Using VASP and rev-vdW-DF2, we look for the biaxial strain in the (100) plane at which the calculated density of B2SbAs (P-4m2) equals 5.566 g/cm³, allowing a deviation of 0.010 g/cm³. Keep in mind that runs are available only at 0, +1, +2 and +3 %, so the answer has to be one of these values.

At 0 %, where we start, the calculation gives 5.657 g/cm³. Since the value is too high and stretching a crystal usually lowers its density, there is no need to test settings on the other side. The next run, at +2 %, produces 5.468 g/cm³. A straight line through the last two runs reaches the target at about +1.0 %. The nearest available setting is +1 %, and it gives 5.562 g/cm³. That is close enough to the target of 5.566 g/cm³, and the search stops after three runs.